Screening crystals of space group R3m for a target density

The search covers 11 crystals of space group R3m for a density of 7.468 g/cm³, within 0.100 g/cm³. Each candidate is run separately with PBE in Quantum ESPRESSO.

Already known for all candidates is the mean atomic mass:

```
candidate   mean atomic mass (u)
MgZnSe2                       62
ZnCd4Te3S2                    96
HfAgS2                        88
In5As2P3                      82
Al3CoN                        31
In2AsN                        80
GaIn3As4                      89
Zn3SiO5                       34
ScZnInO4                      41
TiNbSiC                       45
Hg2TeSe                      152
```

Earlier results for crystals of space group R3m show that a higher mean atomic mass mostly goes with a higher density, which guides the choice. First up is Zn3SiO5, at 4.760 g/cm³. To go up, the next choice is ZnCd4Te3S2, whose mean atomic mass of 96 u is higher. It gives 5.218 g/cm³. The result is too low. Next comes Hg2TeSe, whose mean atomic mass is higher (152 u). It gives 7.447 g/cm³. This is the crystal that was wanted, and the search ends.